At which number of layers does the minimum direct gap of BN (Fmm2) hit 4.731 eV, within 0.040 eV? We find out by running LAK calculations in VASP. Structural relaxation was done separately and earlier, with rev-vdW-DF2. Keep in mind that the calculations can only be done at 1, 2, 3 and 5 layers.

The first run, at 2 layers, gives 5.132 eV. Since the result is too high and a single run gives no direction, we add a run at 5 layers, which gives 4.751 eV. The search ends here, since this is within the tolerance. Total: two runs.